We ask at which biaxial strain in the (0001) plane the band gap of ScZnInO4 (R3m) reaches 3.03 eV, within 0.01 eV, and answer this with r2SCANh calculations in VASP 6.6.1. Before these calculations, the crystal structures had been relaxed with PBEsol. Calculations are available only at the following settings: 0, +1, +2 and +3 %.

The search opens with a run at 0 %, which gives 3.18 eV.
A value that is too high at the very end of the range leaves only one direction open. The search accordingly moves to +1 %, where the result is 3.16 eV.
The direction was correct, though the step was not large enough. At +2 %, further on, the value is 3.11 eV.
Fitting a straight line to the last two results gives an estimate of about +3.6 %. The nearest available choice is +3 %, where the calculation returns 3.03 eV.
The value falls within the tolerance, and the search stops here, having used four runs.